Here, r2SCAN calculations in VASP locate the biaxial strain in the (100) plane that gives W3MoSi6Ge2 (C2/m) a density of 9.88 g/cm³ to within 0.03 g/cm³. Only the settings -3, -2, -1 and 0 % are available for this search.

At 0 %, the first calculation gives 9.62 g/cm³.
The current value is too low. It is known that stretching a crystal usually lowers its density. This points the search to −1 %, and the run there gives 9.78 g/cm³.
By a linear estimate from the last two runs, the target lies at about −1.6 %. At the nearest setting, −2 %, the result is 9.95 g/cm³.
No available setting meets the target of 9.88 g/cm³. It lies between the results for the neighbouring settings −2 % and −1 %, neither of which comes close enough. The nearer one, −2 %, gives 9.95 g/cm³, and linear interpolation places the target near −1.6 %.